We seek the strain along [001] under uniaxial stress at which KNbS3 (Amm2) attains a volume per atom of 22.57 Å³, within 0.02 Å³, using PBEsol calculations in GPAW. Calculations are, however, available only at -3.6, -2.4, -1.2 and 0 %, so the answer must be drawn from these settings alone.

Starting at 0 %, one obtains 22.91 Å³. It is known that stretching a crystal usually gives it more volume. As the result obtained so far is too high, the search moves accordingly to -2.4 %, where the value is 22.66 Å³. Drawing a straight line through the two most recent results, one expects the target at roughly -3.3 %. At -3.6 %, the nearest available setting, the value is 22.56 Å³. This agrees with the target of 22.57 Å³ to within the tolerance, and the search ends after three runs.